**Finding the thickness of a film with (11-20) faces that gives GaCuO2 (R-3m) the mean nearest-neighbour distance we want**

Suppose we want the mean nearest-neighbour distance of GaCuO2 (R-3m) to be 1.8827 Å, give or take 0.0009 Å. What thickness of a film with (11-20) faces is needed? Calculations with CHGNet 0.3.0, using the chgnet package, will tell us. Each calculation has to use one of the settings listed here: 4.5, 5.9, 7.4 and 8.9 Å.

The first run, at 4.5 Å, gives 1.8643 Å.

As the first run was made at an end of the range and fell short, there is just one direction left to explore. Trying 7.4 Å gives 1.8796 Å.

The direction was right and the step too small, so we try 8.9 Å next. It gives 1.8831 Å.

That is close enough to the target of 1.8827 Å, and we can stop.